### Locating a target longitudinal speed of sound within a set of crystals that contain barium

Calculations with VASP at the PBE level were carried out candidate by candidate to find which of 11 crystals that contain barium has a longitudinal speed of sound of 3.385 km/s within 0.090 km/s.

Earlier calculations provide the mean nearest-neighbour distance for every candidate, as summarized below.

```
candidate           mean nearest-neighbour distance (Å)
BaCaHf2O6 (P4/mmm)                               2.2447
BaSeS (Cc)                                       2.6069
Ba2ZrHfO6 (P4/mmm)                               2.2785
Ba2ZrTiO6 (Fm-3m)                                2.2019
BaSrZr2O6 (Fm-3m)                                2.2752
Ba2ZrNbO6 (Fm-3m)                                2.2345
Ba2TaBiO6 (Fm-3m)                                2.2526
Ba2YbSbO6 (Fm-3m)                                2.2324
BaSrF4 (R-3m)                                    2.5741
BaCeO2F2 (R3m)                                   2.3558
Ba2SnO4 (I4/mmm)                                 2.2634
```

In earlier results for crystals that contain barium, crystals with a larger mean nearest-neighbour distance mostly had a lower longitudinal speed of sound, which guides the selection here. The first candidate is BaSrZr2O6, with a calculated longitudinal speed of sound of 6.977 km/s. As the result is too high, BaSeS was taken next because of its larger mean nearest-neighbour distance, 2.6069 Å, and it gives 3.370 km/s. The search therefore ends with this crystal, which is the one that was sought.